**Finding the share of S replaced by Te that gives GaCuS2 (I-42d) the right band gap**

This search looks for the share of S replaced by Te that brings the band gap of GaCuS2 (I-42d) to 2.11 eV, to within 0.05 eV, using HSE12s in the unnamed plane-wave code. Runs are available at 0, 25, 50, 75 and 100 % and at no other settings.

To begin with, a run at 75 % gives 1.65 eV.

Too low, then. With just one result there is no telling which way to turn, so the search tries 25 % next and obtains 2.08 eV.

This result is close enough to the target of 2.11 eV, and the search stops.